This search uses r2SCAN in VASP 6.6.1 to find out at which pressure the lattice parameter b of ZrTe (Pnma) comes to 3.803 Å, within 0.004 Å. For this, the options are 0, 1, 2 and 3 GPa, with nothing outside that list.

First up is 0 GPa, giving 3.811 Å.

2 GPa comes next, because the value is too high and pressure usually shortens the lattice parameters. This run gives 3.776 Å.

The target lies between the results at 0 GPa and 2 GPa, so the next run is at 1 GPa, between the two. It gives 3.793 Å.

Between 0 GPa and 1 GPa, two adjacent settings, the result passes 3.803 Å, yet neither one lands within tolerance. The nearest is 0 GPa, giving 3.811 Å. A linear estimate places the crossing near 0.4 GPa.